Finding a crystal with a chosen surface energy among films with (010) faces

I searched 14 films with (010) faces for a surface energy of 1.445 J/m², allowing 0.080 J/m² either way, calculating one candidate at a time with PET-OMat-S+D3(BJ) in UPET. For reference, this table shows the mean nearest-neighbour distance of each candidate from earlier calculations.

```
candidate           crystal structure    film  mean nearest-neighbour distance (Å)
Y2Si2O7(010)                   P2_1/c   5.4 Å                                1.738
AlGa3As2P2(010)                    Cm   7.9 Å                                2.371
Sc4AlN5(010)                     Immm   4.4 Å                                2.111
GaIn4AsP4(010)                     Cm   8.2 Å                                2.480
MgZn3O4(010)                     Amm2   4.0 Å                                1.930
TaVO5(010)                     P2_1/m   9.3 Å                                1.808
NbVO5(010)                         Cm   3.7 Å                                1.775
ZnCd2Hg3Te3S3(010)                 Cm  13.0 Å                                2.525
Sr2HfO4(010)                     Pbam   5.2 Å                                2.154
AlGaInP3(010)                      Cm   4.0 Å                                2.346
Mg4TeSe3(010)                      Cm   8.6 Å                                2.553
In2CuAuO4(010)                   C2/m   8.3 Å                                1.987
GaAlN2(010)                        Cm   6.3 Å                                1.849
BaSbBr(010)                      Fdd2   5.1 Å                                2.949
```

Earlier results show that, among films with (010) faces, a larger mean nearest-neighbour distance mostly goes with a lower surface energy. This guided which candidate I tried next.

First I calculated GaIn4AsP4(010) and got 0.773 J/m².

To bring the value up, I turned to a crystal with a smaller mean nearest-neighbour distance. That was Sr2HfO4(010), at 2.154 Å, which gave 1.438 J/m².

This crystal is the one I was looking for, so the search ends here.